TiSi2O6 (C222): finding the pressure that gives a chosen density

Which pressure brings the density of TiSi2O6 (C222) to 2.403 g/cm³, within 0.008 g/cm³? Calculations with PBEsol, carried out in VASP 6.6.1, settle this. Runs are possible at 0, 2, 4 and 6 GPa and at no other setting.

The first run, at 0 GPa, gives 2.344 g/cm³. At this stage the value is too low. Because pressure raises the density, the search moves to 2 GPa. The result is 2.387 g/cm³. The last step went the right way but not far enough. The next run, further on at 4 GPa, gives 2.429 g/cm³. Between the neighbouring settings 2 GPa and 4 GPa, the result passes the target of 2.403 g/cm³. Neither setting comes within the tolerance. The closest value belongs to 2 GPa and is 2.387 g/cm³. An estimate by straight-line interpolation gives about 2.8 GPa for the target.